**Search among crystals that contain praseodymium for a set maximum zone-centre phonon frequency without LO shift**

Target: a maximum zone-centre phonon frequency without LO shift of 506.60 cm⁻¹, within 20.00 cm⁻¹, for one of 8 crystals that contain praseodymium. Calculations are done one at a time with MACE-MPA-0 in MACE.

Already available for all candidates is the mean atomic mass:

| candidate | structure | mean atomic mass (u) |
|---|---|---|
| PrB6 | Pm-3m | 29.4 |
| La3PrCl4O4 | I4mm | 63.6 |
| PrMn2Ge2C | P4/mmm | 68.0 |
| PrInPdO4 | I4mm | 60.9 |
| PrPd2Sb2 | I4/mmm | 119.5 |
| Pr2ZrCoO6 | Fm-3m | 52.8 |
| Pr2MgSnO6 | P4/mmm | 52.1 |
| PrTiSO2 | P4/mmm | 50.6 |

For crystals that contain praseodymium, earlier results link a higher mean atomic mass with a lower maximum zone-centre phonon frequency without LO shift in most cases. Candidates are picked with this in mind. Run 1 is Pr2ZrCoO6. Result: 660.69 cm⁻¹. Since the value is too high, a crystal with a higher mean atomic mass is chosen next. This is PrMn2Ge2C, with 68.0 u, and it gives 453.09 cm⁻¹. The last two results, joined by a straight line, point to a mean atomic mass of about 64.1 u. Taking La3PrCl4O4, at 63.6 u, gives 495.97 cm⁻¹. Match found. The search ends with this crystal.